# Finding the pressure at which HfTiS2O2 (Cmmm) has the desired change in volume per atom

This search concerns HfTiS2O2 (Cmmm): which pressure brings its change in volume per atom to -3.28 %, within 0.30 %? Each run is a calculation with MACE-MPA-0 in MACE. The runs are restricted to the settings 4, 8, 12 and 16 GPa. Intermediate values cannot be computed.

At 16 GPa, the first calculation yields -10.11 %. The first value, obtained at the extreme setting, falls short of the target. Only one side is left open, and the next run, with 8 GPa, gives -6.00 %.

From a straight line through the last two points, about 2.7 GPa is expected to meet the target. The nearest setting is 4 GPa, and it gives -3.35 %. The target is -3.28 %, and this result falls within the tolerance. The search ends after three runs.